We looked for the biaxial strain in the (001) plane that brings the density of Nb2O5 (Pmm2) to 4.889 g/cm³, with a tolerance of 0.020 g/cm³, using PBE in VASP. The calculations could be done at 0, +1.5, +3 and +4.5 % only.

The first run, at 0 %, gives 4.975 g/cm³. Since stretching a crystal usually lowers its density and our value was too high, it made sense to try +1.5 % next. That run gave 4.877 g/cm³. We stopped here, since this result is within the tolerance. In total the search took two runs. To hit 4.889 g/cm³ exactly, interpolation between the runs suggests a setting of about +1.32 %.